# Locating a crystal of specified effective electron mass among crystals that contain aluminium

The 12 crystals that contain aluminium considered here are calculated one at a time with PBEsol in VASP, until one gives an effective electron mass of 0.726 mₑ within 0.020 mₑ.

The following table gives, for each candidate, the band gap as found in earlier calculations.

```json
[
  {"candidate": "Al2GaBAs4 (P-42m)", "band gap (eV)": 0.49},
  {"candidate": "Al2InP2N (Imm2)", "band gap (eV)": 0.84},
  {"candidate": "Sc2AlN3 (I-4m2)", "band gap (eV)": 2.01},
  {"candidate": "AlCuTe2 (I-42d)", "band gap (eV)": 1.15},
  {"candidate": "La2LuAlO6 (C2/m)", "band gap (eV)": 3.77},
  {"candidate": "ZnAl2GeO6 (I4/m)", "band gap (eV)": 0.99},
  {"candidate": "AlAuO2 (P6_3/mmc)", "band gap (eV)": 0.72},
  {"candidate": "AlIn3O6 (R3)", "band gap (eV)": 1.71},
  {"candidate": "La2Y2ScAl3O12 (P-4)", "band gap (eV)": 3.48},
  {"candidate": "Al3GaIn4As4P4 (P1)", "band gap (eV)": 0.93},
  {"candidate": "La2ScAlO6 (Fm-3m)", "band gap (eV)": 3.15},
  {"candidate": "AlIn3N4 (R-3m)", "band gap (eV)": 0.81}
]
```

For crystals that contain aluminium, earlier calculations indicate that the effective electron mass is mostly larger where the band gap is larger. The selection of candidates follows this trend. ZnAl2GeO6 is taken first. Its effective electron mass is 0.294 mₑ. With the result below the target, La2ScAlO6 follows, having a band gap of 3.15 eV, which is larger. Its result is 0.569 mₑ. The result falls short of the target. The next candidate is therefore La2LuAlO6, whose band gap is larger at 3.77 eV, and it yields 1.069 mₑ. The straight line through the two most recent results meets the target at a band gap of about 3.34 eV. Nearest of the rest is La2Y2ScAl3O12, at 3.48 eV, with a result of 0.714 mₑ. As the value meets the target of 0.726 mₑ within the tolerance, the search ends with this crystal.